Among 10 sheets that contain sulfur, a crystal is sought whose electron affinity is 4.447 eV, within 0.050 eV. Each candidate is calculated in turn with r2SCAN+D3(BJ), using VASP 6.6.1.

Values of mean nearest-neighbour distance from prior calculations are available for all candidates:

```
candidate	form	mean nearest-neighbour distance (Å)
HfTiSe2S2	single layer	2.4962
Hf2SnS6	2 layers	2.5207
HfSn2Se5S	single layer	2.6515
HfSn3S8	single layer	2.5562
GaInS2	2 layers	2.4287
PtSeS	single layer	2.4237
PtSnSe2S2	single layer	2.4646
ZrSn3S8	single layer	2.5634
Hf4TiSnS12	2 layers	2.5008
NbSeSBr2	2 layers	2.4592
```

Earlier results for sheets that contain sulfur show that those with a larger mean nearest-neighbour distance mostly have a larger electron affinity. This guides the choice of candidates. Starting with HfSn3S8, the result is 5.750 eV. The result exceeds the target, so the search turns to a smaller mean nearest-neighbour distance. With PtSeS, whose mean nearest-neighbour distance is 2.4237 Å, the value is 4.448 eV. This crystal is the one sought, and the search ends here.